The question was at which share of Al replaced by Ga the volume per atom of Al2PN (P3m1) comes to 14.993 Å³, within 0.030 Å³. I answered it by calculations with PET-OMAD-S in UPET 0.3.1. Runs are possible only at the following settings: 0, 25, 50, 75 and 100 %.

A first run at 100 % gave a value of 15.494 Å³. With the extreme setting of the first run giving too high a result, every remaining candidate lay on a single side of it. Of these, 50 % was tried next, and the calculation returned 15.450 Å³. This was a step in the right direction but not a sufficient one, so I went on to 0 %. It gave 14.974 Å³. With this result the target is met within the tolerance, after three runs.